Using MACE 0.3.16 with MACE-MPA-0, we calculate the elastic constant C12 of 11 crystals of space group R3m that contain silver one at a time until one comes within 3.00 GPa of 85.23 GPa.

Earlier calculations give the formation energy of each candidate, as listed below.

| candidate | formation energy (eV/atom) |
|---|---|
| NiCu3Ag2Sn2 | 0.08 |
| LiAgIBr | -0.92 |
| Al4Ag3 | -0.04 |
| Al7GaAg4 | 0.01 |
| CuAgIBr | -0.39 |
| Ni2Cu3AgSn2 | 0.05 |
| Cu2Ag3AuSn2 | 0.06 |
| Ni3Ag3Sn2 | 0.08 |
| Al2NiAg | -0.08 |
| Cu3Ag3Sn2 | 0.10 |
| Cd2AgAuSb2 | -0.06 |

Earlier work on crystals of space group R3m that contain silver suggests a helpful rule for them: where the formation energy is higher, the elastic constant C12 is mostly higher as well. This guides the choice.

First up is Cu2Ag3AuSn2, which gives 79.28 GPa. The value falls short, so we move to Cu3Ag3Sn2, with a higher formation energy of 0.10 eV/atom, and obtain 102.35 GPa. Too high, so a lower formation energy is called for. The next choice is NiCu3Ag2Sn2, at 0.08 eV/atom, and it yields 83.04 GPa. That settles it: this is the crystal the search set out to find.